In this example we ask at which biaxial strain in the (001) plane the strain normal to the plane of CaFeF4 (I4/mcm) reaches 1.485 %, within 0.200 %. We answer the question with calculations using PBEsol in VASP 6.6.1. In the present case, a calculation can be run at -2.4, -1.2, +1.2 and +2.4 % only.

Our starting point is +1.2 %, which gives -0.741 %.

Our result is too low, and we use what is known to decide the next step. As a crystal that is stretched in a plane usually gets thinner across it, the appropriate setting is -1.2 %. With it we obtain 0.724 %.

A linear estimate from the last two runs places the target near -2.4 %. The closest setting we can use is -2.4 %, and there the result is 1.456 %.

This lies within the tolerance, and we stop the search at this point.

Each run mentioned in this section appears in the table below, in chronological order.

| strain (%) | normal strain (%) |
|---|---|
| 1.2 | -0.741 |
| -1.2 | 0.724 |
| -2.4 | 1.456 |